The aim is a mean nearest-neighbour distance of 2.5174 Å for Mo4Te3SeS4 (P3m1), within 0.0008 Å, by changing the shear strain between [11-20] and [1-100]. Each setting was calculated with PBE+D3(BJ), using VASP 6.6.1. Since the calculations can only be done at 0, +1.5, +3 and +4.5 %, the question really comes down to which of these settings gets closest.

Starting at 0 %, the value is 2.5226 Å.

Starting at an extreme setting has a useful consequence here: the value was too high, so every remaining candidate lies on the same side. The next run used +3 % and returned 2.5118 Å.

The last two points, joined by a straight line, hit the target at about +1.4 %. The nearest setting to that is +1.5 %, which comes out at 2.5172 Å.

This result is within the tolerance, which ends the search.